It was to be determined at which pressure the maximum zone-centre phonon frequency without LO shift of Al3In2As3P2 (R3m) comes to 451.0 cm⁻¹ within 4.0 cm⁻¹. Calculations were performed with MACE at the MACE-MPA-0+D3(BJ) level. Runs are available at 0, 2, 4 and 8 GPa only.

A first calculation was made at 0 GPa, yielding 420.9 cm⁻¹. A value below the target was obtained in the first run, which used a setting at one end of the range. The search is therefore continued on the one remaining side, with 2 GPa. The result is 432.5 cm⁻¹. The last two results, joined by a straight line, place the target at about 5.2 GPa. At 4 GPa, the nearest setting available, 443.5 cm⁻¹ was obtained. The target was approached but not reached. The setting was therefore advanced to 8 GPa, which gave 463.0 cm⁻¹. No setting reaches the target within the tolerance. The target of 451.0 cm⁻¹ lies between the results for the neighbouring settings 4 GPa and 8 GPa, but neither result is close enough. The closest is obtained with 4 GPa, at 443.5 cm⁻¹. A straight line between the two results reaches the target at about 5.5 GPa.